Thickness of a film with (001) faces as a means of setting the ionisation energy of AlN (rock salt)

The following runs, performed with r2SCAN in VASP 6.6.1, seek the thickness of a film with (001) faces that brings the ionisation energy of AlN (rock salt) to 5.09 eV, with a tolerance of 0.01 eV. Calculations are available only at the following settings: 4, 6.1, 8.1 and 10.1 Å.

The search begins at 6.1 Å, where the result is 5.01 eV. Being too low, this value calls for a second run, since the direction cannot be inferred from one point. At 10.1 Å the result is 4.93 eV. As the last step increased the distance from the target, the direction is reversed and a run at 4 Å follows. It yields 5.09 eV. The deviation from the target is within the tolerance, and the search stops here.